**Looking for the right maximum atomic spin moment among crystals of space group P-3m1**

Among 9 crystals of space group P-3m1, we calculate the maximum atomic spin moment of one candidate at a time with PBE in GPAW 26.7.0, looking for one within 0.10 μB of 2.89 μB. For the geometry, an earlier relaxation with PBEsol was used.

The density of states near the Fermi level of every candidate is known from previous calculations. Here they are:

| candidate | DOS within 0.2 eV of the Fermi level (states/eV per atom) |
|---|---|
| CoCuPd | 0.9 |
| K2IrF6 | 0.8 |
| CrPtTe2 | 0.6 |
| CaMn2Te3 | 0.3 |
| CaMn2Se3 | 0.2 |
| Fe3Co2Ni | 1.2 |
| CoCu | 0.6 |
| CaMn2S3 | 0.4 |
| LuScMn2O6 | 0.1 |

Previous results give us a rule of thumb for crystals of space group P-3m1. When their density of states near the Fermi level is higher, their maximum atomic spin moment is mostly smaller, and this guides the choice.

Our first calculation, for CaMn2Te3, gives 4.16 μB.

The result is above the target, so we turn to a crystal with a higher density of states near the Fermi level, namely CrPtTe2 (0.6 states/eV per atom), which gives 2.86 μB.

That settles it: this crystal is the one we were after.